The aim is to find, among 16 crystals of space group Pna2_1, a crystal whose band gap is 2.852 eV within 0.200 eV. Each candidate is calculated in turn with PBEsol in the unnamed code. From earlier calculations, the mean nearest-neighbour distance of every candidate is already known.

\begin{tabular}{lr}
\hline
candidate & mean nearest-neighbour distance (Å) \\
\hline
CdHgS2 & 2.5255 \\
ScAlN2 & 1.9306 \\
GaCuO2 & 1.8774 \\
NaInS2 & 2.5259 \\
MnSiN2 & 1.8180 \\
ZnP2 & 2.2283 \\
LiGaO2 & 1.8785 \\
LiInS2 & 2.4291 \\
CdGeN2 & 1.9525 \\
ZnSiN2 & 1.8136 \\
InAlN2 & 1.9554 \\
Al2O3 & 1.8028 \\
MgGeN2 & 1.9141 \\
CdSiN2 & 1.8703 \\
BeSiN2 & 1.7454 \\
NbSbO4 & 1.9287 \\
\hline
\end{tabular}

Within crystals of space group Pna2_1, mean nearest-neighbour distance and band gap mostly move in opposite directions in earlier results, with a larger mean nearest-neighbour distance giving a smaller band gap. This guides which candidate comes next.

The search starts with ZnSiN2, which gives 3.395 eV.

That lies above the target. Choosing a larger mean nearest-neighbour distance leads to NbSbO4, at 1.9287 Å, which gives 2.621 eV.

A linear estimate puts the target near a mean nearest-neighbour distance of 1.8943 Å, so LiGaO2, the nearest remaining at 1.8785 Å, comes next. The result is 3.265 eV.

By a straight line through the last two results, the target lies at a mean nearest-neighbour distance of roughly 1.9107 Å. Next is MgGeN2 (1.9141 Å), with a result of 2.737 eV.

This crystal is the one that was looked for, so the search ends here.